**Finding the biaxial strain in the (010) plane that gives NbW2Mo3 (C2/m) a wanted volume per atom**

Here we search for the biaxial strain in the (010) plane that gives NbW2Mo3 (C2/m) a volume per atom of 16.050 Å³, within 0.030 Å³, using PBEsol in VASP 6.6.1. The choice is limited to -1.6, -0.8, 0, +0.8 and +1.6 %, the only settings at which runs can be made.

A first run at 0 % gives 15.775 Å³. Because stretching a crystal usually gives it more volume, a value that is too low points to +0.8 %. That run gives 15.910 Å³. Draw a straight line through the last two results: it hits the target near +1.63 %. The nearest setting we can use is +1.6 %, and it gives 16.051 Å³. That is close enough to the target of 16.050 Å³, and we are done after three runs.